I have 13 crystals that contain aluminium to choose from and want one with a minimum direct gap of 4.8 eV, within 0.2 eV. The minimum direct gap is calculated with MS2 in VASP 6.6.1, candidate by candidate. For each candidate, the mean nearest-neighbour distance is known from earlier calculations and is given here.

| candidate | structure | mean nearest-neighbour distance (Å) |
|---|---|---|
| AlGa2As3 | I-4m2 | 2.45 |
| AlBP2 | R3m | 2.08 |
| Al2InSb2As | P3m1 | 2.63 |
| AlIn3N4 | Pc | 2.02 |
| Sc2AlGaO6 | R3 | 1.94 |
| Al2BSb2As | P3m1 | 2.37 |
| ScAl2Ga2N5 | R3m | 1.93 |
| Y2AlInN4 | I-4m2 | 2.16 |
| AlN | wurtzite | 1.89 |
| Al2GaSb2As | P3m1 | 2.55 |
| AlIn7As8 | Pmm2 | 2.59 |
| Sc8AlInN10 | P-1 | 2.20 |
| Al5AgSe8 | F-43m | 2.48 |

I choose the next candidate using a trend from earlier results: in crystals that contain aluminium, a larger mean nearest-neighbour distance mostly comes with a smaller minimum direct gap.

I start with Al2InSb2As, whose minimum direct gap comes out as 0.2 eV. That is too low, so I turn to a crystal with a smaller mean nearest-neighbour distance: AlN, whose mean nearest-neighbour distance is 1.89 Å. It gives 4.7 eV. This crystal meets the requirement, so no further candidates need to be checked.